### Density of states near the Fermi level of crystals that contain boron: search for a target value

Calculations with optB86b-vdW in VASP determine the density of states near the Fermi level of 12 crystals that contain boron, one at a time, until one comes to 0.67 states/eV per atom, within 0.01 states/eV per atom. For each candidate, the volume per atom is known from earlier calculations:

```
candidate,volume per atom (Å³)
AgSiB (P6_3/mmc),14.140
TaB2 (P6/mmm),9.190
BSbN2 (P-6m2),12.162
Ba2RuBO6 (Fm-3m),11.341
AlBN2 (P-3m1),10.742
YPt6B2 (P6/mmm),16.413
CaPt6B2 (P6/mmm),16.406
AlBP2 (P-3m1),13.928
SrPt6B2 (P6/mmm),16.840
ZrB2 (P6/mmm),10.236
ScB2 (P6/mmm),9.978
Cr3B4 (Immm),7.937
```

For crystals that contain boron, earlier results link the volume per atom to the density of states near the Fermi level: where the volume per atom is larger, the density of states near the Fermi level is mostly lower. The choice of candidates follows this.

For AlBN2, the first candidate, the density of states near the Fermi level comes out as 0.38 states/eV per atom. This is too low, so a crystal with a smaller volume per atom is next: Cr3B4, at 7.937 Å³. It gives 0.67 states/eV per atom. This crystal satisfies the target, and no further candidates are needed.